**Determination of the strain along [111] under uniaxial stress at which Sc3SnB (Pm-3m) attains a prescribed mean nearest-neighbour distance**

For Sc3SnB (Pm-3m), the strain along [111] under uniaxial stress is sought at which the mean nearest-neighbour distance equals 2.483 Å within a tolerance of 0.001 Å. The calculations are done with PBEsol in Quantum ESPRESSO 7.5. The settings for which runs can be made are limited to -2, -1, 0, +1 and +2 %. Values between or beyond these cannot be calculated.

The initial calculation at −2 % yields 2.476 Å.

The current value is too low. It is known that stretching a crystal usually moves its atoms apart, so the search continues with −1 %, which yields 2.483 Å. The result agrees with the target of 2.483 Å within the tolerance, so the search is complete after two runs.